Which of 13 crystals that contain indium has a band gap of 1.178 eV, within 0.050 eV? To answer this, PBEsol calculations in Quantum ESPRESSO 7.5 were run for one candidate at a time.

The table below records the formation energy of each candidate, taken from earlier calculations.

```
candidate,formation energy (eV/atom)
AlIn3Bi2P2 (R3m),0.0143
InCuBr4 (R-3m),-0.5277
AlGa4InAs6 (Cm),-0.2922
BaMn2In2 (I4/mmm),0.1783
InGaZnO4 (Imma),-1.7019
InBAs2 (P3m1),0.2750
ScInN2 (P-3m1),-0.9724
In4AsP3 (P-43m),-0.1946
InCuO (Aem2),-0.4366
In3P2N (I-4m2),-0.0243
Sc2Al2GaInN6 (P4mm),-1.0414
AlGaInSb3 (P3m1),-0.0894
Al5In2Sb7 (I-4m2),-0.1021
```

Earlier results for crystals that contain indium showed that those with a higher formation energy mostly had a smaller band gap. This trend guided the choice of candidates. The first candidate was In4AsP3, with a calculated band gap of 0.297 eV. Too low. A lower formation energy was sought, and Sc2Al2GaInN6, at -1.0414 eV/atom, gave 0.428 eV. The result lay below the target. The next candidate, InGaZnO4, had a lower formation energy (-1.7019 eV/atom) and gave 1.610 eV. After three runs, no crystal was found. The results and the search rule placed the formation energy of the wanted crystal between -1.7019 eV/atom and -1.0414 eV/atom, and none of the remaining candidates lay in that interval. The nearest value came from InGaZnO4, with 1.610 eV.